### Target refractive index of KBe2BO3F2 (R32): search over pressure

The refractive index of KBe2BO3F2 (R32) is to reach 1.614, within 0.008, by choice of the pressure. Runs use PBEsol in VASP 6.6.1. Runs are possible only at the following settings: 0, 5, 10, 15 and 20 GPa.

A first run at 0 GPa yields 1.490. Because the first run, at the end of the range, already came out too low, the search moves to the remaining side and continues with 10 GPa: 1.618.

That is close enough to the target, so the search stops here. By interpolation, exactly 1.614 corresponds to about 9.69 GPa.